**Screening crystals of space group R32 for a target band gap**

The question is which of 15 crystals of space group R32 has a band gap of 3.27 eV, within 0.20 eV. The band gap is calculated with HSE06@PBE in GPAW 26.7.0, one candidate after the other. The structures used here come from an earlier relaxation with PBE.

Known mean atomic mass of each candidate:

| candidate | mean atomic mass (u) |
|---|---|
| Ca2SiCO6 | 21.6 |
| CaZrAl2O6 | 28.1 |
| Mg2SiCO6 | 18.5 |
| CaZrS3 | 45.5 |
| RbBe2BO3F2 | 22.3 |
| MgAl2SnO6 | 29.3 |
| NaLiNb2O6 | 31.2 |
| CdSiO3 | 37.7 |
| BaZrAl2O6 | 37.9 |
| NaBe2BO3F2 | 15.3 |
| ZnSiO3 | 28.3 |
| BaAl2SnO6 | 40.6 |
| NaLiTa2O6 | 48.8 |
| Al5InN6 | 27.8 |
| SrY2SnO6 | 48.0 |

In earlier results for crystals of space group R32, the mean atomic mass and the band gap mostly move in opposite directions. A higher mean atomic mass points to a smaller band gap. This guides the search.

The first candidate is CaZrS3. Its band gap comes out as 2.62 eV. Too low. We pick a candidate with a lower mean atomic mass, BaAl2SnO6 (40.6 u). The result is 1.67 eV. Against the rule of thumb, BaAl2SnO6 moved away from the target. Other factors than mean atomic mass matter too. We go on. Since the value is too low, MgAl2SnO6 is chosen next for its lower mean atomic mass of 29.3 u. It yields 3.05 eV. A linear estimate from the last two results gives a mean atomic mass of about 27.5 u. The closest remaining candidate is Al5InN6, at 27.8 u. The result is 3.29 eV. The search is complete. This is the crystal it was looking for.